### Pressure required for a chosen lattice parameter c in GaInSb2 (P3m1)

We looked for the pressure that brings the lattice parameter c of GaInSb2 (P3m1) to 7.14 Å (tolerance 0.01 Å), calculating with r2SCAN+D3(BJ) in GPAW 26.7.0. The settings open to us are limited to 0, 1.5, 3, 4.5 and 6 GPa.

Starting at 1.5 GPa, we obtain 7.28 Å. At this stage the value is too high. Given that pressure usually shortens the lattice parameters, the next setting is 4.5 GPa, at 7.18 Å. A straight line through the last two runs reaches the target at about 5.7 GPa. The nearest available setting is 6 GPa, which gives 7.14 Å. That is within the tolerance of the target, so the search stops here.